We sought the biaxial strain in the (0001) plane at which the volume per atom of Ti (hcp) reaches 16.65 Å³, within 0.04 Å³, using spline MEAM calculations in LAMMPS 22 Jul 2025. Runs can be carried out only at -3.6, -2.4, -1.2 and 0 %, with no intermediate settings.

A first calculation at 0 % gives a value of 17.40 Å³. It is known that stretching a crystal usually gives it more volume. As the value reached so far is too high, the search moves to the side this points to, where -1.2 % gives 17.14 Å³. According to a linear estimate from the last two runs, the target is reached at about -3.5 %. At -3.6 %, the closest available setting, we find 16.67 Å³. The value is within the tolerance, which ends the search.